Tuning the lattice parameter a of SiGeO4 (P6_3) through the pressure

To find the pressure at which SiGeO4 (P6_3) attains a lattice parameter a of 5.12 Å, within 0.02 Å, we performed a series of PET-OMat-S calculations with UPET. Since runs are possible only at 0, 3, 6, 9 and 12 GPa, the answer is restricted to these values.

The search started from 3 GPa, which gives a value of 4.97 Å.

It is known that pressure usually shortens the lattice parameters. As the current result was too low, this pointed to 0 GPa as the next setting, and the run there gave 5.13 Å.

This is close enough to the target of 5.12 Å to fall within the tolerance, which ended the search.